Here the goal is a lattice parameter c of 21.1720 Å for Ag (R-3m), within 0.0007 Å, and the setting to vary is share of Ag replaced by Au. All runs use PET-OMAD-S in UPET 0.3.1. Keep in mind that calculations could only be done for 0, 3.7, 8.33 and 16.67 %.

The first run, at 0 %, gives 21.1701 Å.

With the first run at the end of the range already too low, the search could only move one way. Running 3.7 % gave 21.1719 Å. That matches 21.1720 Å within tolerance, so the search is done.